Which of 8 crystals that contain arsenic has a density of 4.7 g/cm³, within 0.1 g/cm³? The density is calculated for one candidate at a time with PBEsol+SOC in the unnamed code. The mean atomic mass of each candidate is already known:

| candidate | structure | mean atomic mass (u) |
|---|---|---|
| GaInAs2 | P3m1 | 83.60 |
| Sc2Al2As3N | I4/mmm | 47.83 |
| BaPdAs | P-6m2 | 106.22 |
| Sc2In2As3N | I4/mmm | 69.79 |
| Ni2SbAs | P-6m2 | 78.52 |
| Sc2Ga2As3N | I4/mmm | 58.52 |
| GaInAs2 | P-4m2 | 83.60 |
| TlAs | CsCl type | 139.65 |

The choice is guided by earlier results for crystals that contain arsenic, in which the density is mostly higher where the mean atomic mass is higher.

1. Calculation begins with Sc2Ga2As3N, whose density is 5.6 g/cm³.
2. To lower the result, Sc2Al2As3N, with a lower mean atomic mass of 47.83 u, is calculated next: 4.6 g/cm³.

This crystal is therefore the one sought, and the search ends.